The question here is at which biaxial strain in the (100) plane the volume per atom of HfTi3O8 (Cm) reaches 12.05 Å³, to within 0.01 Å³. We answer it with PBEsol calculations in GPAW 26.7.0. The set of possible runs is fixed: -2, -1, 0, +1 and +2 %.

We start at +1 %, which gives 12.13 Å³. So far the result is too high, and we know that stretching a crystal usually gives it more volume. That points to 0 % as the next setting. It gives 12.05 Å³. That is within the tolerance, and the search is complete.